# Looking for the thickness of a film with (110) faces that gives YAlSi (Cmcm) the wanted mean nearest-neighbour distance

This search looks for the thickness of a film with (110) faces that brings the mean nearest-neighbour distance of YAlSi (Cmcm) to 2.7060 Å (tolerance 0.0010 Å). Calculations use PBEsol in GPAW 26.7.0. The available settings are limited to 3.7, 7.4, 11.1 and 14.8 Å, and the answer must be sought among these.

Run 1 at 11.1 Å gives 2.7020 Å. That falls short, but one run isn't enough to pick a direction. At 14.8 Å we get 2.7056 Å. Close enough to 2.7060 Å, so we're done.